The pressure at which Cr (bcc) attains a prescribed density

At which pressure does Cr (bcc) reach a density of 7.87 g/cm³, within 0.01 g/cm³? This is answered with r2SCAN calculations in VASP. Only the settings 0, 3, 6 and 9 GPa are available for calculation.

A first calculation at 0 GPa gives 7.71 g/cm³. The last result was too low. The relevant physical fact is that pressure raises the density. Accordingly, 3 GPa was chosen next. This run gave 7.79 g/cm³. A linear estimate from the last two runs places the target near 6.0 GPa. The run at 6 GPa, the nearest available setting, gives 7.87 g/cm³. This is within the tolerance. The search is complete.